## Lattice parameter c of Al2BN3 (P6_3mc) as a function of pressure

Calculations with PBEsol in VASP locate the pressure that brings the lattice parameter c of Al2BN3 (P6_3mc) to 14.16 Å, within 0.01 Å. The computed data cover only the settings 0, 4, 8 and 12 GPa.

The first run, at 8 GPa, gives 14.21 Å. The result is too high, and because pressure usually shortens the lattice parameters, the correction points toward 12 GPa. The run there gives 14.16 Å. This is within the tolerance of the target, and the search ends.